The question addressed here is which share of Te replaced by Se gives GeSnSb4Te8 (single layer) a lattice parameter a of 4.0978 Å, to within 0.0100 Å. Runs are carried out with PBEsol in GPAW 26.7.0. It should be borne in mind that the workflow permits runs at 0, 25, 50, 75 and 100 % alone.

The first run, at 50 %, gives 4.1270 Å. Too high so far. A second run, needed to establish the direction, is made at 25 % and returns 4.1876 Å. Reversing direction after a step the wrong way, a run at 100 % gives 4.0081 Å. The runs at 50 % and 100 % now bracket the target. A run at the intermediate setting 75 % gives 4.0684 Å. The search ends without a match. Settings 50 % and 75 % are neighbours, and their results bracket the target of 4.0978 Å, yet both fall outside the tolerance. Of the two, 50 % comes closest, with 4.1270 Å, and linear interpolation puts the target at roughly 62 %.